## Selecting among crystals that contain zirconium by formation energy

The question to be answered is which of 11 crystals that contain zirconium has a formation energy of −1.396 eV/atom, within 0.050 eV/atom. The formation energy is calculated for one candidate at a time with PET-OMAD-S in UPET 0.3.1. The table below lists the volume per atom of the candidates, taken from earlier calculations.

| candidate | structure | volume per atom (Å³) |
|---|---|---|
| Zr2WMoSi4Ge4 | Pmm2 | 15.41 |
| LiZr4CuSb6 | I-42m | 21.74 |
| ZrHfSi2 | Pmn2_1 | 17.00 |
| Zr2HfCN2 | C2/c | 11.95 |
| Zr2Nb2VN5 | R3m | 10.60 |
| ZrHf3N4 | P-6m2 | 11.44 |
| Zr3Ta2Nb2N7 | R3m | 11.01 |
| MgZr2IN3 | P4/mmm | 15.11 |
| Lu3ZrTe4 | Pm-3m | 26.35 |
| Zr2Hf2CN3 | C2/m | 11.79 |
| Zr2PdPtSi4 | Pm | 15.41 |

The selection is guided by earlier results for crystals that contain zirconium, in which a larger volume per atom mostly accompanies a higher formation energy. A first calculation is made for Zr2WMoSi4Ge4, giving −0.345 eV/atom. A value above the target calls for a crystal with a smaller volume per atom. The choice falls on Zr2Nb2VN5 (10.60 Å³), which yields −1.472 eV/atom. A straight line through the last two results puts the target at a volume per atom of about 10.92 Å³. Of the remaining candidates, Zr3Ta2Nb2N7 comes nearest (11.01 Å³), and it gives −1.499 eV/atom. The outcome for Zr3Ta2Nb2N7 moves away from the target, so the volume per atom is seen to be an imperfect guide. The search is continued with the remaining candidates. A value below the target calls for a crystal with a larger volume per atom. The choice falls on Zr2HfCN2 (11.95 Å³), which yields −1.687 eV/atom. The rule of thumb is not followed by Zr2HfCN2, whose result lies further from the target. Factors other than the volume per atom must therefore play a part, and the search is continued. As the result is too low, MgZr2IN3 is taken next, its volume per atom of 15.11 Å³ being larger. The calculation gives −1.390 eV/atom. The crystal sought has thus been found, after five runs.